Finding the pressure that gives MgH2O2 (P-3m1) a chosen minimum direct gap

Wanted is the pressure at which the minimum direct gap of MgH2O2 (P-3m1) comes to 7.6 eV, give or take 0.1 eV. The answer comes from calculations with G0W0@PBE in VASP. Before these calculations, all crystal structures had been relaxed with r2SCAN+D3(BJ). The available settings are limited to 0, 1.5, 3 and 6 GPa.

A first calculation at 1.5 GPa yields 7.8 eV.

The result lies above the target. The direction is not yet known from a single run. A second run at 0 GPa gives 7.6 eV.

This matches the target of 7.6 eV within the tolerance. The search stops here.